Search across 11 crystals of space group P6_3mc. Target band gap: 2.97 eV ± 0.20 eV. Each candidate is run with mBJ in VASP. All structures were relaxed with r2SCAN before these calculations.

Mean atomic mass is already known for all candidates:

```
candidate  mean atomic mass (u)
SiGeO4                     27.5
In2BN3                     47.1
Hg3TeSe2                  147.9
Cd3TeSe2                  103.8
Mg3TeSe2                   59.7
SrPbO3                     68.6
Al2BN3                     17.8
CdS                        72.2
CaAlPO                     28.5
K6ZnSe4                    56.0
Zn2CdSe3                   80.0
```

The choice follows a trend seen before in crystals of space group P6_3mc. A higher mean atomic mass there mostly means a smaller band gap. CdS is run first and gives 2.65 eV. This lies below the target. A crystal with a lower mean atomic mass is tried next: Mg3TeSe2, at 59.7 u. The result is 2.93 eV. That matches the target of 2.97 eV, so this crystal is the answer. Search closed after two runs.